The question for this entry: which of 9 crystals that contain cadmium has a band gap of 1.7 eV, within 0.1 eV? We calculate the band gap with HSE06 in the unnamed plane-wave code, one candidate at a time. The atomic positions and cell shapes used here were obtained earlier with PBEsol. For every candidate we already know the mean atomic mass. It is listed below.

```
candidate   structure  mean atomic mass (u)
CdPbTe2        P4/mmm                 143.7
Mg2CdHg3O6       C2/m                  71.6
CdPbSe2          P3m1                 119.4
CdPb3Te4        Pm-3m                 155.6
Mg2Zn3CdO6         R3                  37.8
CdPbSeS           R3m                 107.7
Cd2SeS           P3m1                  84.0
Be2CdHgS4        P3m1                  57.4
Zn3CdO4            Pm                  46.6
```

To pick candidates we lean on earlier results for crystals that contain cadmium: those with a higher mean atomic mass mostly have a smaller band gap. Our first calculation is for CdPb3Te4: 0.0 eV. That is too low, so next we take a crystal with a lower mean atomic mass: Cd2SeS, whose mean atomic mass is 84.0 u. It gives 1.8 eV. That meets the target of 1.7 eV within the tolerance, and the search stops here.